This entry documents a search among 10 crystals of two elements for a minimum direct gap of 0.7 eV (tolerance 0.1 eV), evaluating candidates individually with HLE17 in VASP. Before the present calculations, each structure was relaxed with r2SCAN+D3(BJ).

The following table gives the known mean atomic mass for all candidates.

```
candidate  structure  mean atomic mass (u)
GaSe            C2/m                 74.35
GaS             C2/m                 50.89
GaTe            C2/m                 98.66
SnO           P4/nmm                 67.35
HfSe2      CdI2 type                112.14
ZrS2            R-3m                 51.78
InTe             R3m                121.21
InS              R3m                 73.44
ZrSe2           R-3m                 83.06
InSe             R3m                 96.90
```

The search draws on a tendency seen in earlier results for crystals of two elements, where those with a higher mean atomic mass mostly have a smaller minimum direct gap.

GaSe is taken first. Its minimum direct gap comes out as 1.9 eV.

The value is above the target. Next comes a crystal with a higher mean atomic mass: InTe, at 121.21 u. Its result is 0.7 eV.

This value lies within the tolerance, which identifies the crystal sought. The search stops after two runs.